Runs with AM05 in VASP determine at which biaxial strain in the (0001) plane the in-plane stress of Al2PN (P3m1) comes to −4.37 GPa, within 0.40 GPa. Only the settings -2, -1, +1 and +2 % are accessible to the calculations.

At −1 %, the first run yields −2.09 GPa. As the value is too high and more stretching needs more tensile stress, the next run uses −2 %. The result is −4.47 GPa. This is within tolerance of the target, −4.37 GPa, and the search ends after two runs. Exactly −4.37 GPa corresponds, by interpolation, to about −1.96 %.